# Screening gallium vacancies for a target defect formation energy

Problem: which of 10 gallium vacancies has a defect formation energy of 2.27 eV, to within 0.30 eV? We calculate the defect formation energy with MACE-MPA-0 in MACE, one candidate at a time.

The table below lists the outward shift of the neighbours for each candidate, taken from earlier calculations.

| candidate | crystal structure | defect | mean outward shift of neighbours (Å) |
|---|---|---|---|
| Al2Ga2GeO8 | C2/m | Ga vacancy, cell of 25 atoms | 0.118 |
| GaBSb2 | R3m | Ga vacancy, cell of 27 atoms | -0.304 |
| AlGa2N3 | P3m1 | Ga vacancy (site 4 of 4), cell of 47 atoms | 0.140 |
| Ga4SbAs3 | P-43m | Ga vacancy, cell of 31 atoms | -0.297 |
| GaAlP2 | P3m1 | Ga vacancy (site 2 of 2), cell of 31 atoms | -0.148 |
| Ga7As3P4 | R3 | Ga vacancy (site 3 of 3), cell of 41 atoms | -0.096 |
| Al4Ga4As5P3 | Pm | Ga vacancy (site 4 of 4), cell of 31 atoms | -0.187 |
| GaAgO2 | R-3m | Ga vacancy, cell of 27 atoms | 0.242 |
| Al2Ga2SnO8 | C2/m | Ga vacancy, cell of 38 atoms | 0.137 |
| Ga2CdO4 | spinel | Ga vacancy, cell of 27 atoms | 0.256 |

Previous results for gallium vacancies indicate that the defect formation energy is mostly higher when the outward shift of the neighbours is larger. That helps us choose among the candidates.

Starting with the Ga vacancy in Al2Ga2SnO8, we find a defect formation energy of 9.89 eV.

The value exceeds the target, so the Ga vacancy in GaBSb2, with a smaller outward shift of the neighbours of -0.304 Å, comes next and gives 0.25 eV.

A straight line through the last two results puts the target at an outward shift of the neighbours of about -0.212 Å. Of the crystals left, the Ga vacancy in Al4Ga4As5P3 comes nearest (-0.187 Å), and it gives 3.44 eV.

A linear estimate from the last two points suggests an outward shift of the neighbours near -0.230 Å. The closest remaining candidate is the Ga vacancy in Ga4SbAs3, at -0.297 Å, which gives 1.55 eV.

So the search finds nothing. Taken together, the results and the search rule say the outward shift of the neighbours of the wanted crystal should lie between -0.297 Å and -0.187 Å. When we check the candidates still left, none lies in that range. For the record, the best result was 1.55 eV, for the Ga vacancy in Ga4SbAs3.